Among 12 crystals of space group Pmm2 that contain tin, a crystal with a bulk modulus of 87.45 GPa, within 7.00 GPa, is sought. Candidates are calculated one after the other with MACE-MPA-0 in MACE.

Values of formation energy from earlier calculations are given below for each candidate.

<table>
<tr><th>candidate</th><th>formation energy (eV/atom)</th></tr>
<tr><td>HfSi2Ge2Sn3O16</td><td>−2.19</td></tr>
<tr><td>Ba10Al10InSn</td><td>−0.32</td></tr>
<tr><td>Zr3Hf4Sn</td><td>−0.10</td></tr>
<tr><td>Co3Cu3Sn2</td><td>0.07</td></tr>
<tr><td>Cu2AgSn</td><td>0.06</td></tr>
<tr><td>NiCu2Ag3Sn2</td><td>0.05</td></tr>
<tr><td>SnPb7</td><td>0.27</td></tr>
<tr><td>Ag5PdSn2</td><td>−0.10</td></tr>
<tr><td>NiCu4PdSn2</td><td>−0.12</td></tr>
<tr><td>SiGe2Sn</td><td>0.07</td></tr>
<tr><td>HfSi2Ge3Sn2O16</td><td>−2.19</td></tr>
<tr><td>Cu3Ag3Sn2</td><td>0.06</td></tr>
</table>

Among crystals of space group Pmm2 that contain tin, a higher formation energy has mostly been found together with a lower bulk modulus in earlier results. The choice of the next candidate is guided by this. A first calculation was made for NiCu4PdSn2, giving 123.02 GPa. The last result lies above the target, which points to a crystal with a higher formation energy. SnPb7, at 0.27 eV/atom, produces 24.97 GPa. The linear estimate based on the last two results is a formation energy of about 0.02 eV/atom. Since NiCu2Ag3Sn2, with 0.05 eV/atom, comes nearest among the remaining candidates, it was chosen, and 84.69 GPa was found. Since this crystal meets the target, it is taken as the result of the search, which required three runs.